At which thickness of a film with (11-20) faces does the mean nearest-neighbour distance of Zn2CdHgS4 (P3m1) come to 2.3371 Å, to within 0.0020 Å? We answer this question with PBEsol calculations in the unnamed code. Runs may be carried out at 3.9, 5.9, 7.9 and 9.8 Å, and at no other settings.

Starting at 7.9 Å, we obtain 2.3262 Å.
The value falls short of the target, but one run does not tell us which way to proceed. We therefore try 3.9 Å, which gives 2.2919 Å.
The last step went in the wrong direction, so the next run is made on the other side, at 9.8 Å. It gives 2.3380 Å.
This agrees with the target within the tolerance, and the search concludes.